With SevenNet-l3i5 in SevenNet 0.13.0, the maximum zone-centre phonon frequency without LO shift of 15 crystals that contain lead is calculated in turn to find one within 20 cm⁻¹ of 681 cm⁻¹. The candidates and their known mean atomic mass are as follows:

| candidate | mean atomic mass (u) |
|---|---|
| InPb2BiO6 (Fm-3m) | 83.4 |
| Ti3SnPb2O9 (P4/mmm) | 54.7 |
| CaRuPbBiO6 (F-43m) | 65.3 |
| ZrSn2PbO6 (P4/mmm) | 63.2 |
| Al2PbC2 (P-3m1) | 57.0 |
| Pt4PbBi2Sb (Pmm2) | 190.9 |
| Sn5Pb3 (C222) | 151.9 |
| TiSnPb2O6 (R3m) | 67.7 |
| Fe3SnPb (R-3m) | 98.7 |
| La2ZrPbO6 (I-42m) | 67.2 |
| SrCrPbBiSe6 (F-43m) | 103.0 |
| MgCdPb2P4 (I-4) | 84.4 |
| ScTaPb2O6 (Amm2) | 73.6 |
| Sr2RuPbO6 (P4/mmm) | 58.0 |
| Pb7SeS6 (R3m) | 123.0 |

For crystals that contain lead, earlier results link a higher mean atomic mass to lower values of maximum zone-centre phonon frequency without LO shift in most cases, which guides the choice of candidate.

1. For Al2PbC2, the first candidate, the maximum zone-centre phonon frequency without LO shift is 550 cm⁻¹.
2. The value is too low, so Ti3SnPb2O9 is tried next for its lower mean atomic mass of 54.7 u. It gives 685 cm⁻¹.

Being close enough to 681 cm⁻¹, this crystal ends the search.